**Locating a target band gap among crystals that contain tin**

One at a time, candidates from 10 crystals that contain tin are calculated with PBE in the unnamed code until one shows a band gap of 0.280 eV, within 0.040 eV. The mean nearest-neighbour distance of every candidate is known from previous calculations and is collected in the following table.

| candidate | structure | mean nearest-neighbour distance (Å) |
|---|---|---|
| Ge2Sn3O10 | Cmmm | 1.963 |
| Zr2PtSnS8 | C2/c | 2.481 |
| Cu3Ag3Sn2 | P4mm | 2.776 |
| Ge2SnPb3C2 | P3m1 | 2.450 |
| CdSnO3 | R-3 | 2.115 |
| TiSi3SnC3 | P3m1 | 2.007 |
| Sc2SnPbO6 | P4/mmm | 2.194 |
| SiSn11 | Cm | 2.797 |
| Ge3SnC4 | C2/m | 1.810 |
| Si2SnCO8 | Cmmm | 1.689 |

Earlier results for crystals that contain tin show that those with a larger mean nearest-neighbour distance mostly have a smaller band gap. This relation guides the choice among the candidates.

Ge2SnPb3C2 is taken first, with a result of 0.000 eV. Too low a result calls for a smaller mean nearest-neighbour distance. The choice falls on Sc2SnPbO6, whose mean nearest-neighbour distance is 2.194 Å, and it gives 0.000 eV. The value falls short of the target, so the search moves to a smaller mean nearest-neighbour distance, taking TiSi3SnC3 (2.007 Å). Its result is 0.000 eV. Since the value is too low, Ge3SnC4 is chosen next for its smaller mean nearest-neighbour distance of 1.810 Å. It yields 0.266 eV. The result agrees with 0.280 eV within the tolerance, which identifies this crystal as the one sought.